The strain along [001] under uniaxial stress is varied until the uniaxial stress of SiGeSn (Pmm2) equals 1.18 GPa to within 0.10 GPa. Each run is a calculation with SCAN in VASP. Calculations are available only at the following settings: -1.5, -0.75, +0.75 and +1.5 %.

The search begins at -1.5 %, where the result is -1.22 GPa. At this stage the result is too low. It is known that more stretching needs more tensile stress. The search therefore moves to -0.75 %, where the calculated value is -0.61 GPa. Fitting a straight line to the two most recent runs gives an estimate of about +1.45 %. The nearest setting that can be used is +1.5 %, where the result is 1.16 GPa. This value agrees with the target of 1.18 GPa within the tolerance, so no further run is required.